You wanted to know what biaxial strain in the (111) plane brings the minimum direct gap of CaF2 (fluorite) to 7.498 eV, give or take 0.009 eV. I ran PBEsol calculations in Quantum ESPRESSO 7.5 to find out. The set-up only allows runs at -1, 0, +1 and +2 %, so I can't check any intermediate values.

The first run, at +1 %, gave 7.435 eV. Since the result is below the target and one run says nothing about the direction, I ran a second calculation at 0 %, which came to 7.504 eV. That falls within the tolerance, so no further runs were needed. Exactly 7.498 eV would, by interpolation between the runs, correspond to about +0.09 %.